### Finding the biaxial strain in the (0001) plane at which MnBi (NiAs type) reaches a target maximum atomic spin moment

Calculations at the AM05 level in SIESTA 5.4.2 were used to locate the biaxial strain in the (0001) plane at which MnBi (NiAs type) attains a maximum atomic spin moment of 3.437 μB, to within 0.009 μB. Runs can be carried out only at -1.2, 0, +1.2 and +2.4 %, with no intermediate settings.

A first calculation at 0 % gives a value of 3.415 μB. This is too low, and since a single run does not show which direction to take, a second run was made at +1.2 %, giving 3.461 μB. The target of 3.437 μB lies between the results for the neighbouring settings 0 % and +1.2 %, but neither result is within the tolerance. The closer of the two is 0 %, with 3.415 μB, and a straight line between the two results reaches the target at about +0.6 %.